I looked for the strain along [001] under uniaxial stress at which Co3NiSi8 (C2/m) has a volume per atom of 12.424 Å³, within 0.009 Å³. The runs used PET-MAD-S 1.6 in UPET. Keep in mind that the settings are limited to -3.6, -2.4, -1.2 and 0 %.

I started at 0 %. That gave 12.546 Å³. So far the value is too high. Since stretching a crystal usually gives it more volume, the next setting should be −1.2 %. It gives 12.479 Å³.

A straight line through the last two runs reaches the target at about −2.2 %. The nearest available setting is −2.4 %. It gave 12.418 Å³. This lies within the tolerance of the target. The search took three runs.